## A crystal with a target maximum zone-centre phonon frequency without LO shift among crystals that contain cerium

The aim is to find which of 11 crystals that contain cerium has a maximum zone-centre phonon frequency without LO shift of 570.2 cm⁻¹, within 10.0 cm⁻¹. The maximum zone-centre phonon frequency without LO shift is calculated for one candidate at a time, with PBEsol in the unnamed plane-wave code. For each candidate, the bulk modulus is available from earlier calculations. The table that follows gives these values.

| candidate | bulk modulus (GPa) |
|---|---|
| Ce2ZrS6 (P-3m1) | 90.24 |
| Ce3SnO8 (C2/m) | 188.74 |
| CeNiAs (P6_3/mmc) | 115.61 |
| Ce2GdO3 (P-3m1) | 160.82 |
| Ce3HfO8 (C2/m) | 206.72 |
| LaCe2O3 (P-3m1) | 155.17 |
| Ce3TiO8 (C2/m) | 200.00 |
| Ce2YO3 (P-3m1) | 163.07 |
| RbCeSeO (Pmm2) | 28.59 |
| Ce2ZrSe6 (P-3m1) | 71.61 |
| Ce3ZrO8 (C2/m) | 205.00 |

Among crystals that contain cerium, a higher bulk modulus mostly goes with a higher maximum zone-centre phonon frequency without LO shift, as earlier results show. The search uses this to choose the next candidate.

RbCeSeO is calculated first. The result is 328.1 cm⁻¹.

Being below the target, this calls for a candidate with a higher bulk modulus. LaCe2O3, at 155.17 GPa, gives 385.6 cm⁻¹.

A result that is too low calls for a higher bulk modulus. The candidate Ce3HfO8 has 206.72 GPa. It yields 581.4 cm⁻¹.

Line through the last two results: bulk modulus ≈ 203.77 GPa. Nearest candidate left is Ce3ZrO8 at 205.00 GPa. It gives 576.3 cm⁻¹.

This value is within the tolerance. The search thus ends after four runs with this crystal.